# Which of the crystals that contain strontium has the wanted formation energy

We search 14 crystals that contain strontium for one with a formation energy of -1.42 eV/atom, within 0.10 eV/atom. Each candidate is calculated separately with PBE in VASP. We already have the mean nearest-neighbour distance of every candidate from earlier calculations. The table shows them.

```
candidate,structure,mean nearest-neighbour distance (Å)
Sr3Ru2SnO9,P4/mmm,2.1551
Sr2SnS4,Ama2,2.5677
SrMg2,Cmcm,3.2667
SrAl4,I4/mmm,2.8051
Ba2SrHf3O9,P-3m1,2.2599
SrTiO3,Imma,2.1062
SrMg2Bi2,P-3m1,3.0645
Sr2ZrRuO6,Pmm2,2.1759
SrLaInO4,I4mm,2.1890
BaSr2Ti2SnO9,P3m1,2.1459
SrMgBr4,R-3m,2.8495
SrCuP,P6_3/mmc,2.6588
SrCaCu2Bi4,P4mm,3.0320
BaSrZr2O6,Pmn2_1,2.2217
```

Earlier results for crystals that contain strontium show that a larger mean nearest-neighbour distance mostly goes with a higher formation energy. This guides the choice.

First candidate: SrMg2, with -0.03 eV/atom.

Above target. SrAl4 has a smaller mean nearest-neighbour distance, 2.8051 Å, and gives -0.23 eV/atom.

Since the result is too high, the next candidate has a smaller mean nearest-neighbour distance: Ba2SrHf3O9, at 2.2599 Å, giving -3.38 eV/atom.

A straight line through the last two results puts the target at a mean nearest-neighbour distance of about 2.5991 Å. Of the remaining crystals, Sr2SnS4 comes nearest (2.5677 Å). It gives -1.40 eV/atom.

The result meets the target of -1.42 eV/atom, so this is our crystal.